At which share of C replaced by Ge does the Debye temperature of SiC (wurtzite) reach 459.95 K, within 10.00 K? We answer this with PET-MAD-S 1.6 calculations in UPET. No setting other than 0, 33.3, 66.7, 83.3 and 100 % can be sampled.

The search begins at 0 %, with a result of 1098.82 K.

The first run used a setting at one end of the available range and gave a value above the target, so only settings on one side remain. The next run, at 33.3 %, gives 761.95 K.

The last two results, joined by a straight line, meet the target at roughly 63 %. At 66.7 %, the nearest setting, the calculation yields 562.07 K.

From a straight line through the last two runs, the target lies near 84 %. Running at the nearest setting, 83.3 %, yields 489.94 K.

The result moved toward the target without reaching it. A run further on, at 100 %, returns 421.11 K.

Neither 83.3 % nor 100 %, which are neighbours in the set of available settings, reaches the target of 459.95 K within the tolerance, although their results lie on opposite sides of it. 83.3 % gives the closest value, 489.94 K. A linear estimate places the target at roughly 91 %.